For GaAlSb2 (P3m1), the volume per atom depends on the share of Al replaced by In. Runs with PBE in VASP find the share of Al replaced by In that gives 30.2 Å³, within 0.2 Å³. Only the settings 0, 25, 50, 75 and 100 % can be computed.

The search starts at 25 %. The result is 30.9 Å³. This is too high. The direction is not yet known, so a second run is made at 75 %. It gives 32.4 Å³.

A linear estimate from the last two runs gives about 2 %. The run is made at 0 %, the nearest setting. Result: 30.1 Å³. This is within the tolerance. The search ends.

The table gives every run in sequence.

```
share replaced (%)	volume per atom (Å³)
25	30.9
75	32.4
0	30.1
```